**Locating a crystal with a given band gap among crystals that contain zinc**

In this exercise, the band gap of 13 crystals that contain zinc is calculated one candidate at a time, using PBE in VASP 6.6.1, until one comes within 0.08 eV of 2.76 eV. For each candidate the formation energy is known from earlier work, and the values are shown below.

<table>
<tr><th>candidate</th><th>structure</th><th>formation energy (eV/atom)</th></tr>
<tr><td>Ba3Zn2As4</td><td>C2/m</td><td>-0.85</td></tr>
<tr><td>Li2Zn2AgAu</td><td>P-6m2</td><td>-0.29</td></tr>
<tr><td>ZnS</td><td>R3m</td><td>-0.80</td></tr>
<tr><td>La2ZnPd</td><td>P4/mmm</td><td>-0.52</td></tr>
<tr><td>ZnBeCdS3</td><td>P3m1</td><td>-0.73</td></tr>
<tr><td>MgZn3Cd8Pd2Pt2</td><td>Fmm2</td><td>-0.21</td></tr>
<tr><td>Lu4MgZnPd2</td><td>R-3m</td><td>-0.55</td></tr>
<tr><td>Ca2ZnCdO4</td><td>Cm</td><td>-2.02</td></tr>
<tr><td>TiZnO3</td><td>Pna2_1</td><td>-2.33</td></tr>
<tr><td>ZnIn2O4</td><td>R3m</td><td>-1.47</td></tr>
<tr><td>MgZnCdO3</td><td>Imm2</td><td>-1.68</td></tr>
<tr><td>Zn2Hg2TeSe2S</td><td>R3m</td><td>-0.35</td></tr>
<tr><td>ZnCo3F8</td><td>P2/m</td><td>-1.87</td></tr>
</table>

Among crystals that contain zinc, a higher formation energy has mostly gone with a smaller band gap in earlier results. This helps us decide which candidate to try.

The first candidate is La2ZnPd, whose band gap comes out at 0.00 eV.

The result is below the target, so we move to a crystal with a lower formation energy. We choose TiZnO3 (-2.33 eV/atom), which gives 2.81 eV.

That matches the target of 2.76 eV within the tolerance, and the search is complete after two runs.